The task is to find the shear strain between [110] and [001] at which ZrC (rock salt) has a Fermi velocity of 5.596 ×10⁵ m/s, within 0.010 ×10⁵ m/s. The runs use PBEsol in VASP. Results can be obtained for 0, +1.12, +2.25 and +3.38 %, and for no other settings.

A first calculation at +3.38 % yields 5.384 ×10⁵ m/s.

Result of the first run: too low, at an extreme setting. That leaves the settings on one side only. Next: +2.25 %, which gives 5.414 ×10⁵ m/s.

Right direction, too short a step: +1.12 % is tried next and gives 5.488 ×10⁵ m/s.

A straight line through the last two runs reaches the target at about -0.5 %. The nearest available setting is 0 %, which gives 5.600 ×10⁵ m/s.

The search therefore ends here, after four runs, with a result close enough to 5.596 ×10⁵ m/s.